# Search over biaxial strain in the (001) plane for a target density in CoNi (P4/mmm)

We run MACE 0.3.16 with MACE-MPA-0 at several values of the biaxial strain in the (001) plane until the density of CoNi (P4/mmm) lies within 0.01 g/cm³ of 8.89 g/cm³. We restrict the calculations to the settings -0.75, 0, +0.75 and +1.5 %, since the setup admits no others.

We start at 0 % and obtain 8.94 g/cm³. So far the value is too high. We know that stretching a crystal usually lowers its density. The next run therefore uses +0.75 % and returns 8.88 g/cm³. With this result inside the tolerance around the target of 8.89 g/cm³, the search concludes after two runs. Exactly 8.89 g/cm³ would follow at about +0.625 %, by interpolation between the runs.